So, for Ge2SnTe3 (I4/mmm), we're looking for the pressure where the density comes out at 7.148 g/cm³, within 0.030 g/cm³. Each run is a PBEsol calculation in the unnamed code. Here the choice is fixed in advance: a run is possible at 0, 1.5, 3, 4.5 and 6 GPa and at no other setting.

Our first run is at 0 GPa, and it returns 6.468 g/cm³.

Here is the reasoning. The value is too low, and pressure raises the density. Following that, we pick 1.5 GPa and get 6.647 g/cm³.

From a linear estimate based on the last two runs, the target should be near 5.7 GPa, so the next run is at 6 GPa, the nearest available, giving 7.127 g/cm³.

That is within the tolerance, so we stop.